Finding the pressure at which Ge3Sn3TeSe3S2 (Amm2) reaches a target volume per atom

Which pressure gives Ge3Sn3TeSe3S2 (Amm2) a volume per atom of 23.800 Å³, within 0.030 Å³? Runs with PBEsol in VASP 6.6.1 are carried out until this is settled. Calculations can be carried out only at the following settings: 0, 0.5, 1 and 1.5 GPa.

The run at 1 GPa serves as a starting point and gives 23.575 Å³. The value obtained so far is too low. Since pressure lowers the volume per atom, the next run uses 0.5 GPa, which gives 23.804 Å³. This agrees with the target of 23.800 Å³ within the tolerance, which concludes the search after two runs.